Which of 11 crystals that contain zirconium has a transverse speed of sound of 2.1 km/s, within 0.1 km/s? To find out, the transverse speed of sound was calculated for one candidate after another with PBE in GPAW 26.7.0. The mean nearest-neighbour distance of each candidate is already known from earlier calculations and is listed in the table below.

```
candidate	mean nearest-neighbour distance (Å)
ZrHfSi2 (P4/mmm)	2.6888
ZrAlC2 (P4/mmm)	2.2325
ZrTaB2 (R-3m)	2.3449
ZrTiN2 (P4/mmm)	2.2147
YZr3 (Cu3Au type)	3.2722
ZrIr3 (Cu3Au type)	2.8077
ZrC (zinc blende)	2.2009
BaSrZr2O6 (P4/mmm)	2.2611
Zr3GeO8 (Cmmm)	2.0075
ZrW2Mo (P2/m)	2.7631
BaCaZr2O6 (Pmm2)	2.1712
```

Among crystals that contain zirconium, previous results show that the transverse speed of sound is mostly lower where the mean nearest-neighbour distance is larger, so the choice was guided by the mean nearest-neighbour distance.

I began with ZrHfSi2, which gives 2.6 km/s. Since the result is too high, I moved to ZrIr3, whose mean nearest-neighbour distance is larger at 2.8077 Å, and this gives 2.9 km/s. The result for ZrIr3 moved away from the target, against the rule of thumb, so the mean nearest-neighbour distance is clearly not all that matters. The search continues below. Since the result is too high, I moved to YZr3, whose mean nearest-neighbour distance is larger at 3.2722 Å, and this gives 2.1 km/s. This is close enough to 2.1 km/s to meet the tolerance, so this crystal is the one that was wanted.